Here the task is to tune the pressure until the electronic permittivity of SiC (P6_3mc) is 7.18, within 0.01. The runs are done with PBEsol in VASP 6.6.1. In this exercise, calculations are limited to 0, 3, 6 and 9 GPa.

The calculation at 0 GPa comes out at 7.21.

With 3 GPa, the next run gives 7.18. This is the only direction left, because the first run used the last setting at one end of the range and its value was too high. That meets the target of 7.18 within the tolerance, and the search ends.